### Screening aluminium-doped crystals by maximum gap near the Fermi level

Goal: among 11 aluminium-doped crystals, find one with a maximum gap near the Fermi level of 3.913 eV, within 0.100 eV. Maximum gap near the Fermi level is calculated one candidate at a time with r2SCAN in the unnamed code.

Distance to the site's neighbours of the candidates, from earlier calculations:

\begin{tabular}{lrrr}
\hline
candidate & crystal structure & defect & mean distance to neighbours (Å) \\
\hline
ZrTiPb2O6 & P4mm & Al-doped, cell of 30 atoms & 1.809 \\
Li2GeO3 & Cmc2\_1 & Al-doped, cell of 36 atoms & 1.756 \\
MoSiSn & P3\_212 & Al-doped, cell of 27 atoms & 2.699 \\
MgZn6Te7 & R3m & Al-doped, cell of 42 atoms & 2.692 \\
Zn2HgTe2Se & Cm & Al-doped, +4.5\% biaxial strain in the (10-10) plane, cell of 24 atoms & 2.542 \\
MgCdSn2O6 & R3 & Al-doped, cell of 40 atoms & 1.953 \\
Si5Ge7Sn2 & Imm2 & Al-doped, cell of 28 atoms & 2.490 \\
Ga3InCu4O8 & P2/m & Al-doped, cell of 32 atoms & 1.956 \\
GaAgO2 & Pna2\_1 & Al-doped, cell of 32 atoms & 1.764 \\
Sr3GeO5 & P-43m & Al-doped, cell of 36 atoms & 1.769 \\
SiGe3O8 & C2 & Al-doped, cell of 24 atoms & 1.744 \\
\hline
\end{tabular}

Earlier results on aluminium-doped crystals show a trend: where distance to the site's neighbours is larger, maximum gap near the Fermi level is mostly smaller. Candidates are chosen with this in mind.

1. Starting point Al-doped Zn2HgTe2Se, result 0.223 eV.
2. This lies below the target. A crystal with a smaller distance to the site's neighbours is tried next: Al-doped SiGe3O8, at 1.744 Å. The result is 4.591 eV.
3. The last two points, joined by a straight line, reach the target at distance to the site's neighbours ≈ 1.868 Å. Next Al-doped ZrTiPb2O6 (1.809 Å): 2.899 eV.
4. From a linear estimate, the target lies at a distance to the site's neighbours of about 1.770 Å. Al-doped Sr3GeO5 has 1.769 Å and yields 3.299 eV.
5. Result too low. Next candidate Al-doped Li2GeO3, distance to the site's neighbours 1.756 Å, smaller than before. Result 3.910 eV.

This crystal is the one the search was looking for.